Tuning the transverse strain of Mn2CdHg (Heusler) by strain along [111] under uniaxial stress

At what strain along [111] under uniaxial stress does the transverse strain of Mn2CdHg (Heusler) equal 0.49 % to within 0.05 %? This is determined by PET-OMat-S calculations in UPET. Runs can be performed at -2.4, -1.2, +1.2 and +2.4 %, and at no other setting.

The first run, at +1.2 %, gives -0.26 %. The setting -1.2 % is chosen next, since the value so far is too low and a crystal that is stretched in one direction usually shrinks across it. The calculation at -1.2 % gives 0.25 %. Assuming a straight line through the last two results, the target lies near -2.3 %. The run is made at the closest available setting, -2.4 %, and gives 0.50 %. The tolerance is met, and no further runs are needed. The search took three runs.